Which strain along [010] under uniaxial stress gives AlGaInP3 (Cm) a density of 3.831 g/cm³ within 0.005 g/cm³? Calculations with PBE in VASP 6.6.1 answer this. No settings other than -4.5, -3, -1.5 and 0 % can be run.

We start at 0 % and obtain 3.737 g/cm³. The value so far is too low. Since stretching a crystal usually lowers its density, the next run uses −3 %, which gives 3.799 g/cm³.

A straight line through the two latest results crosses the target at roughly −4.5 %. With −4.5 % as the nearest available setting, the run gives 3.832 g/cm³. This is within the tolerance, so the search ends after three runs.